At which biaxial strain in the (001) plane does the in-plane stress of CaTiO3 (I4/mcm) reach −3.826 GPa within 0.800 GPa? Determined by calculations with PBEsol in Quantum ESPRESSO. Only the settings -2.4, -1.2, +1.2 and +2.4 % are available for runs.

The first run, at +1.2 %, gives 3.746 GPa. Current value: too high. Because more stretching needs more tensile stress, the search moves to −1.2 % and obtains −4.103 GPa. The search is complete after two runs, as this result lies within tolerance.